Pressure as a control on the mean nearest-neighbour distance of PtIrGe2 (Pmn2_1)

At which pressure would the mean nearest-neighbour distance of PtIrGe2 (Pmn2_1) come to 2.462 Å, within 0.002 Å? We answered this with PET-OMat-S runs in UPET. Runs were possible only at 0, 3, 6, 9 and 12 GPa.

At 0 GPa, the first result was 2.501 Å.

The value was too high. Since pressure usually brings the atoms closer together, the next run used 6 GPa, which gave 2.480 Å.

A straight line through the last two runs reached the target at about 11.1 GPa. The nearest available setting was 12 GPa, which gave 2.463 Å.

That result lay close enough to the target of 2.462 Å, so no further runs were made.

The following table records each run in the sequence in which it was performed.

```
pressure (GPa),mean nearest-neighbour distance (Å)
0,2.501
6,2.480
12,2.463
```